At which strain along [001] under uniaxial stress does the mean nearest-neighbour distance of InCuW2O8 (P2) reach 1.896 Å, within 0.001 Å? PBEsol calculations in Quantum ESPRESSO 7.5 answer this. The set of possible settings consists of -2, -1, 0, +1 and +2 % and nothing in between.

We start at 0 % and obtain 1.899 Å.

The current result is too high. We use the fact that stretching a crystal usually moves its atoms apart and choose -1 % as the next setting. This run gives 1.896 Å. With this run the target 1.896 Å is met within the tolerance. The search is complete after two runs.